For TaNb5N6 (P-6m2), we look for the biaxial strain in the (0001) plane at which the density comes to 9.44 g/cm³, allowing a deviation of 0.02 g/cm³. Each run uses MACE-MPA-0 in MACE. Calculations are available only at the following settings: -1.2, 0, +1.2 and +2.4 %.

Starting at 0 %, the calculation yields 9.30 g/cm³. The value so far is too low. Because stretching a crystal usually lowers its density, the next setting should lie on the side this indicates, so we try -1.2 %. It gives 9.43 g/cm³. We have reached the target of 9.44 g/cm³ within the tolerance, so we stop.